### Screening crystals that contain tin for a target effective electron mass

This search goes through 10 crystals that contain tin one at a time, calculating the effective electron mass with LDA in VASP 6.6.1, until one reaches 0.52 mₑ within 0.01 mₑ. Before these calculations, all structures were relaxed with rVV10.

For each candidate, the band gap from previous calculations is listed below.

| candidate | band gap (eV) |
|---|---|
| SnPbO2 (Cmc2_1) | 1.37 |
| GeSnBi2Sb2S8 (R3m) | 0.50 |
| Sn4TeSeS2 (Pm) | 0.50 |
| Sn3Se2S4 (P-3m1) | 0.61 |
| Ge4SnTe4S (R3m) | 0.58 |
| MgGeSn2O4 (Pm) | 1.01 |
| SrSnO2 (Cmc2_1) | 0.89 |
| GeSnO2 (Cmc2_1) | 1.42 |
| Ge5Sn2PbTe2Se6 (Cm) | 0.62 |
| HfGe3Sn2O9 (P4mm) | 1.52 |

As a guide: in earlier results for crystals that contain tin, a larger band gap usually came with a larger effective electron mass. The calculation for Sn3Se2S4, the first candidate, gives 0.32 mₑ. Below target, hence a candidate with a larger band gap: HfGe3Sn2O9, with 1.52 eV, giving 0.52 mₑ. This is the crystal we were looking for, so the search stops here.